One by one, 8 crystals that contain gallium are calculated with SCAN in VASP 6.6.1, with the goal of finding a minimum optical phonon frequency of 214 cm⁻¹ within 7 cm⁻¹. Each candidate's volume per atom is known from earlier calculations. These values are shown below.

| candidate | structure | volume per atom (Å³) |
|---|---|---|
| GaAs | wurtzite | 22.735 |
| Ga2SbP | P-4m2 | 24.265 |
| GaInAs2 | P-4m2 | 25.461 |
| GaB3P4 | P-43m | 13.563 |
| Al2GaAsP2 | I-4m2 | 21.110 |
| AlGaSbAs | P3m1 | 26.061 |
| TiGa | P4/mmm | 15.372 |
| GaAlN2 | P4/mmm | 8.814 |

Earlier results for crystals that contain gallium show that those with a larger volume per atom mostly have a lower minimum optical phonon frequency. This trend guides the choice among the candidates.

A first calculation on AlGaSbAs yields 72 cm⁻¹. This is too low, so a crystal with a smaller volume per atom is chosen next: TiGa, with a volume per atom of 15.372 Å³. It gives 177 cm⁻¹. A linear estimate from the last two results suggests a volume per atom near 11.605 Å³. The closest remaining candidate is GaB3P4, with 13.563 Å³, which yields 215 cm⁻¹. That crystal meets the target within the tolerance, so the search concludes here, having taken three runs.